### Target electron affinity among films that contain aluminium

The electron affinity was to come to 4.254 eV, within 0.050 eV, for one of 9 films that contain aluminium. The candidates were calculated singly with LDA in GPAW 26.7.0. Before these calculations, the structures had been relaxed with HSE06.

The candidates, with their band gap from earlier calculations, were as follows.

```
candidate	crystal structure	film	band gap (eV)
AlBPN(11-20)	P3m1	9.5 Å	1.6
SrAlGaSe4(101)	P4/nbm	12.0 Å	1.8
ZnAlSbTe(11-20)	R3m	6.5 Å	0.7
AlSiP3(001)	Pnma	6.1 Å	1.1
AlWO4(110)	C2/m	14.5 Å	0.7
ZnAlPS(11-20)	R3m	5.7 Å	1.1
AlGa2As2P(010)	Imm2	5.9 Å	0.4
CaAl2O4(010)	P2_1/m	9.4 Å	4.0
InAlN2(010)	Pna2_1	10.0 Å	1.3
```

The choice was guided by earlier results for films that contain aluminium, in which a larger band gap mostly went with a smaller electron affinity.

The first candidate was AlBPN(11-20), with an electron affinity of 3.631 eV. Too low, so the search moved to a smaller band gap, choosing AlSiP3(001) at 1.1 eV. It gave 4.219 eV. This was the crystal that was sought, and the search stopped after two runs.